## Screening crystals of space group P1 that contain oxygen for a chosen value of the formation energy

Using PBEsol in SIESTA 5.4.2, we calculate the formation energy of 10 crystals of space group P1 that contain oxygen one at a time until one comes to −1.675 eV/atom, within 0.040 eV/atom. The following table collects the volume per atom of the candidates, as found in earlier calculations.

| candidate | volume per atom (Å³) |
|---|---|
| SiGeSnO6 | 13.7 |
| AlGa7C2O8 | 13.7 |
| HfW3O8 | 10.4 |
| Y2TaNbO8 | 11.7 |
| Si3GeN4O2 | 12.3 |
| Mg2Zn5CdO8 | 12.4 |
| Mg3ZnCd2O6 | 13.2 |
| Li2SnS2O | 18.0 |
| MgZn3Cd2O6 | 13.0 |
| SiGe3N4O2 | 13.2 |

In earlier results for crystals of space group P1 that contain oxygen, candidates with a larger volume per atom have mostly had a higher formation energy, which points the search in a useful direction.

We start with SiGe3N4O2, whose formation energy comes out as −0.909 eV/atom.

Too high. The next candidate, HfW3O8, has a smaller volume per atom (10.4 Å³) and gives −2.211 eV/atom.

From a straight line through the last two results, the target should lie at a volume per atom of about 11.6 Å³. Among the remaining crystals, Y2TaNbO8 is closest with 11.7 Å³. Its result is −3.309 eV/atom.

The result for Y2TaNbO8 runs against the guide and away from the target, which shows that the volume per atom alone does not settle the matter. The search continues. To bring the value up, we pick MgZn3Cd2O6, whose volume per atom of 13.0 Å³ is larger. This yields −1.658 eV/atom.

So this crystal is the answer, matching −1.675 eV/atom closely enough.